**Crystals of the Cu3Au type: a search by elastic constant C12**

Task: among 8 crystals of the Cu3Au type, find one with an elastic constant C12 of 105 GPa, within 7 GPa. Each candidate is calculated in turn with r2SCAN in GPAW 26.7.0. Each candidate has a known mean nearest-neighbour distance from earlier calculations. See the table.

| candidate | mean nearest-neighbour distance (Å) |
|---|---|
| Mn3Pb | 2.9518 |
| LiAu3 | 2.8626 |
| AgAu3 | 2.9229 |
| TaIr3 | 2.7593 |
| FePd3 | 2.7373 |
| CaIn3 | 3.3057 |
| NbIr3 | 2.7584 |
| CaSn3 | 3.3497 |

The rule for crystals of the Cu3Au type is simple. A larger mean nearest-neighbour distance mostly comes with a lower elastic constant C12. So mean nearest-neighbour distance guides the search.

The first candidate is TaIr3. Its elastic constant C12 comes out as 228 GPa.

The value is too high. A larger mean nearest-neighbour distance should help, so we try CaIn3 (3.3057 Å). It gives 31 GPa.

Too low. Next is Mn3Pb, whose mean nearest-neighbour distance is smaller (2.9518 Å). The result is 49 GPa.

The value is too low. A smaller mean nearest-neighbour distance should help, so we try LiAu3 (2.8626 Å). It gives 103 GPa.

This crystal fits. The search stops here.